## Screening crystals of space group P-6m2 that contain oxygen for a target elastic constant C44

Task: find which of 12 crystals of space group P-6m2 that contain oxygen has an elastic constant C44 of 47 GPa, within 3 GPa. Elastic constant C44 is calculated one candidate at a time with MACE-MPA-0 in MACE.

The volume per atom of each candidate is known from earlier calculations and is listed below.

| candidate | volume per atom (Å³) |
|---|---|
| Sc2ZnGeO6 | 11.71 |
| ScTaCO | 11.30 |
| La2InBiO6 | 17.09 |
| Nb4As2O | 16.42 |
| ScAlIn2O6 | 12.27 |
| BaNa2SnO4 | 18.16 |
| Li2SnPbO4 | 14.56 |
| Sc2AgAuO4 | 14.29 |
| Ti4AlInO2 | 13.63 |
| Sc2CoSnO6 | 12.42 |
| Ga2AgAuO4 | 12.61 |
| Ga2CO | 12.31 |

Earlier results for crystals of space group P-6m2 that contain oxygen show that those with a larger volume per atom mostly have a lower elastic constant C44. This guides the choice of the next candidate.

Starting with Ti4AlInO2, the calculated elastic constant C44 is 91 GPa.

The result is above target. Next is La2InBiO6, with a larger volume per atom of 17.09 Å³, giving 47 GPa.

The result lies within the tolerance, so the search stops at this crystal.